### Selecting from zinc-doped crystals that contain sulfur by substitution energy

We have 11 zinc-doped crystals that contain sulfur and want one with a substitution energy of 0.81 eV, give or take 0.01 eV. The substitution energy is calculated with PBE+D3(BJ), using GPAW, for one crystal at a time.

The table below lists the change in volume per atom of each candidate, taken from earlier calculations.

| candidate | crystal structure | defect | change in volume (%) |
|---|---|---|---|
| Ga4SeS3 | Cm | Zn-doped, cell of 32 atoms | -0.985 |
| In4TeSe2S | P3m1 | Zn-doped, cell of 32 atoms | -1.873 |
| Ga3InSe2S2 | P3m1 | Zn-doped, cell of 32 atoms | -2.258 |
| GaS | R-3m | Zn-doped, cell of 28 atoms | -1.007 |
| GaIn3Se2S2 | P3m1 | Zn-doped, −3% biaxial strain in the (0001) plane, cell of 32 atoms | -1.742 |
| GaInS2 | R3m | Zn-doped, cell of 28 atoms | -1.013 |
| Ga8Se5S3 | P3m1 | Zn-doped, cell of 48 atoms | -0.847 |
| Al4TeSeS2 | P3m1 | Zn-doped, cell of 32 atoms | -1.651 |
| InS | P6_3/mmc | Zn-doped, cell of 32 atoms | -1.696 |
| Ga3InSe3S | P3m1 | Zn-doped, cell of 32 atoms | -1.395 |
| GaInSeS | R3m | Zn-doped, cell of 28 atoms | -2.086 |

We can use what is known about zinc-doped crystals that contain sulfur. In earlier results, those with a larger change in volume per atom mostly had a higher substitution energy, and we choose the next candidate accordingly. We start with Zn-doped Ga3InSe2S2. Its substitution energy is 0.53 eV. That is too low, so we turn to a crystal with a larger change in volume per atom: Zn-doped GaS, with -1.007 %. It gives 0.81 eV. This crystal is the one we were looking for, since its result lies within the tolerance of the target.